# Matching a wanted density among crystals that contain sulfur

Which of 9 crystals that contain sulfur has a density of 8.188 g/cm³, within 0.200 g/cm³? We calculate the density for one candidate at a time, with PBE+D4 in GPAW. The mean atomic mass of every candidate is already known. The table lists it.

| candidate | structure | mean atomic mass (u) |
|---|---|---|
| ZrS | rock salt | 62 |
| SnS2 | CdI2 type | 61 |
| HfS2 | CdI2 type | 81 |
| ZrS2 | CdI2 type | 52 |
| MnS | rock salt | 43 |
| TaS2 | P6_3/mmc | 82 |
| DyS | CsCl type | 97 |
| HgS | rock salt | 116 |
| ZnS | wurtzite | 49 |

Among crystals that contain sulfur, a higher mean atomic mass mostly goes with a higher density, according to earlier results. The search uses this to pick the next candidate.

We start with TaS2. The result is 7.181 g/cm³. The result is below the target. We turn to a crystal with a higher mean atomic mass: DyS, at 97 u. Its result is 8.246 g/cm³. The result is within the tolerance of the target value. This crystal is the answer.